For CrP (Pnma), the volume per atom should reach 11.9 Å³, within 0.1 Å³. The task is to find the biaxial strain in the (100) plane at which this happens. Each run is a PET-OMat-S calculation in UPET. The calculations can only be done at -4.5, -3, -1.5 and 0 %.

The first run, at -4.5 %, gives 11.5 Å³. So far the result is too low. Since stretching a crystal usually gives it more volume, the next setting should be -3 %. The run with -3 % gives 11.7 Å³. The last two runs define a straight line. This line reaches the target at roughly -1.5 %. The run at the nearest setting, -1.5 %, gives 11.9 Å³. This is within the tolerance. The search is complete.